Which of 11 crystals that contain gallium has a band gap of 0.51 eV, within 0.06 eV? To find out, we calculate the band gap of one candidate after another with AM05 in SIESTA. Structural relaxation had been done separately, with PBE, prior to the calculations reported here.

For all candidates, the mean atomic mass is known in advance. The values are as follows.

```
candidate   structure  mean atomic mass (u)
Hf3Ga2W3          R32                153.30
AlGa2In2N5     C222_1                 46.61
Ga2Cu9Au         P3m1                 75.69
AlGaIn2N4          Cm                 47.80
Al2GaIn2P5         Cm                 50.82
AlGa2InAs4        R3m                 72.62
GaInO3             Cm                 46.51
Al2GaBN4          I-4                 23.82
Ga3AlAs4           Cm                 66.98
AlGaBSb3         P3m1                 78.80
Al2Ga2AsP3         Pm                 45.16
```

The choice of candidates is guided by earlier results for crystals that contain gallium, in which a higher mean atomic mass mostly came with a smaller band gap. We start with Al2GaBN4, which gives 3.00 eV. That is above the target, so we choose AlGaBSb3, whose mean atomic mass of 78.80 u is higher. It gives 0.00 eV. A straight line through the last two results places the target at a mean atomic mass of about 69.45 u. The closest remaining candidate is Ga3AlAs4 (66.98 u), which gives 0.51 eV. The search is complete after three runs, with this crystal as the result.